The question was which of 10 crystals that contain boron has a minimum direct gap of 8.79 eV, within 0.10 eV. I calculated the minimum direct gap one candidate at a time with LDA in SIESTA 5.4.2. I have listed the volume per atom for every candidate below, as known from earlier calculations.

| candidate | structure | volume per atom (Å³) |
|---|---|---|
| BN | zinc blende | 5.8 |
| AlB7As8 | Imm2 | 18.4 |
| AlBSbP | P3m1 | 19.1 |
| MgAgBO3 | P6_3/mmc | 10.1 |
| AlGa2BN4 | Pm | 9.4 |
| Ga2BSbAs2 | P3m1 | 20.8 |
| Al3B2As3P2 | R3m | 17.9 |
| In3BN4 | Cmc2_1 | 12.2 |
| Sc2PbB2O7 | R32 | 16.2 |
| B2SbAs | R3m | 15.7 |

Earlier results for crystals that contain boron show that those with a larger volume per atom mostly have a smaller minimum direct gap, so I used that to guide the choice.

Al3B2As3P2 came first and gave 0.61 eV.

Too low, so I picked BN, whose volume per atom of 5.8 Å³ is smaller. Its result was 8.86 eV.

Since this is within the tolerance, this crystal is the answer, found after two runs.